**Minimum direct gap of NbNO (P2_1/c) as a function of biaxial strain in the (001) plane**

This search finds the biaxial strain in the (001) plane that brings the minimum direct gap of NbNO (P2_1/c) to 1.559 eV, with a tolerance of 0.008 eV. All runs were done with PBEsol in VASP 6.6.1. For this question, the choice is limited to -1.5, 0, +1.5 and +3 %, since those are the only settings at which runs are possible.

A first calculation at 0 % returns 1.692 eV.

Too high. One run is not enough to know which way to go, so the next run is at +1.5 %. It gives 1.642 eV.

Drawing a straight line through the last two results, the target falls at about +4.0 %. The nearest setting we can use is +3 %. It gives 1.562 eV.

This falls inside the tolerance, so no further runs are needed. In total the search took three runs.